Value of pressure giving a required mean nearest-neighbour distance for RbGeI3 (cubic perovskite)

The mean nearest-neighbour distance of RbGeI3 (cubic perovskite) is to reach 3.23 Å, within 0.01 Å, by choice of the pressure. Runs use PBE in VASP. Calculations can be run at 0, 0.5, 1, 1.5 and 2 GPa only.

At 1.5 GPa the result is 3.16 Å.

The value so far is too low. Since pressure usually brings the atoms closer together, the next run uses 0.5 GPa, which gives 3.21 Å.

By a straight line through the last two runs, the target lies near 0.10 GPa. At 0 GPa, the nearest available setting, the result is 3.24 Å.

This is within the tolerance. The search is complete after three runs.